**Matching a target band gap among crystals of space group C2**

Using HSE06@PBE in GPAW 26.7.0, we calculate the band gap of 11 crystals of space group C2 one after another until one reaches 1.7 eV within 0.2 eV. Before these calculations, the crystal structures are relaxed with PBEsol. The table below lists the mean atomic mass of each candidate, which is known beforehand.

```json
[
  {"candidate": "Al3Ga2P5", "mean atomic mass (u)": 37.53},
  {"candidate": "Mg2Zn3HgO6", "mean atomic mass (u)": 45.11},
  {"candidate": "AlGaAg2As2I2", "mean atomic mass (u)": 89.51},
  {"candidate": "Al3Ga4As7", "mean atomic mass (u)": 63.16},
  {"candidate": "Li6HS2Cl", "mean atomic mass (u)": 14.22},
  {"candidate": "B3SbO6", "mean atomic mass (u)": 25.02},
  {"candidate": "Al3Ga2Sb5", "mean atomic mass (u)": 82.92},
  {"candidate": "Si3SeO8", "mean atomic mass (u)": 24.27},
  {"candidate": "MgZnCd4O6", "mean atomic mass (u)": 52.94},
  {"candidate": "Al3Ga2As5", "mean atomic mass (u)": 59.50},
  {"candidate": "ZrHf2Si2GeN8", "mean atomic mass (u)": 49.22}
]
```

The choice follows a trend from earlier results for crystals of space group C2: those with a higher mean atomic mass mostly show a smaller band gap. The search begins with AlGaAg2As2I2, which yields 1.4 eV. Since the result is too low, the next candidate has a lower mean atomic mass. For Al3Ga2Sb5 (82.92 u), we obtain 1.4 eV. To bring the value up, we select Al3Ga4As7, whose mean atomic mass of 63.16 u is lower, and obtain 1.8 eV. This crystal therefore matches the target of 1.7 eV, and the search stops after three runs.